### Finding the biaxial strain in the (010) plane that gives WMo3S8 (Imm2) a chosen band gap

Using vdW-DF-C09 in SIESTA 5.4.2, we vary the biaxial strain in the (010) plane for WMo3S8 (Imm2) until its band gap comes to 0.69 eV, within 0.03 eV. All calculations start from structures relaxed with PBE+D3(BJ). We can run the calculations at -2, -1, 0, +1 and +2 %, and at no other settings.

We start at 0 % and obtain 0.76 eV. The result lies too high. A single run shows no direction, so we add one at +1 %, giving 0.74 eV.

We are closer, but not there yet. Going further, to +2 %, gives 0.60 eV. The target of 0.69 eV lies between the results for +1 % and +2 %, which are neighbours among the available settings. Neither is within the tolerance, so the search ends without a match. +1 % comes closest, at 0.74 eV, and linear interpolation puts the target near +1.4 %.